Tuning the volume per atom of PdPt3Si4 (P-1) by strain along [100] under uniaxial stress

The task is to locate the strain along [100] under uniaxial stress at which PdPt3Si4 (P-1) reaches a volume per atom of 15.216 Å³, with a tolerance of 0.007 Å³. Calculations were done with SevenNet-0 in SevenNet. Runs are available only at -4.5, -3, -1.5 and 0 %.

First, at 0 %: 15.320 Å³. So far the value is too high, and stretching a crystal usually gives it more volume. On that basis -1.5 % is next. Outcome: 15.268 Å³. The next setting comes from a straight line through the last two runs, which hits the target at roughly -3.0 %. Nearest available is -3 %, with 15.221 Å³. That is within tolerance of the target, so the search stops here.